Matching a wanted effective electron mass among crystals of four elements

Among 10 crystals of four elements, we look for one whose effective electron mass is 0.253 mₑ, give or take 0.020 mₑ, using r2SCAN in VASP 6.6.1 to calculate one candidate after another. Earlier calculations give the band gap of each candidate, as listed below.

```
candidate,structure,band gap (eV)
NaInW2O8,I-4,2.6
ZrHfSn2O8,P422,3.6
CaTiPb2O6,P4mm,0.9
GaBSbAs,R3m,0.9
AlGaCdTe4,I-4,1.9
AlAu2BiO4,P-3m1,0.5
CsRbPtCl6,F-43m,2.2
CuSiAsS,R3m,0.4
AlCd2AgSe4,I-42m,1.3
Sc2In2P3F3,C2,0.7
```

Earlier results for crystals of four elements show that those with a larger band gap mostly have a larger effective electron mass. This guides the choice of the next candidate.

1. First up is AlAu2BiO4, which gives 0.340 mₑ.
2. The result is too high. Aiming lower, we pick a candidate with a smaller band gap, namely CuSiAsS with 0.4 eV, and obtain 0.254 mₑ.

This crystal meets the target, and the search stops here.